# Tuning the volume per atom of Ta2NbSi6 (C222) by biaxial strain in the (100) plane

Calculations with PET-OMat-S in UPET are used to find the biaxial strain in the (100) plane that gives Ta2NbSi6 (C222) a volume per atom of 14.575 Å³, with a tolerance of 0.040 Å³. Runs are available at -1.6, -0.8, 0, +0.8 and +1.6 % and at no intermediate or further settings.

At +1.6 %, the first calculation gives 15.085 Å³. So far the result is too high. From physics, stretching a crystal usually gives it more volume. Accordingly, 0 % was run next, and it gave 14.726 Å³. Drawing a straight line through the last two points puts the target near −0.67 %. The run at −0.8 %, the nearest available setting, gives 14.551 Å³. This meets the target within the tolerance. The search stops here, with three runs made in total.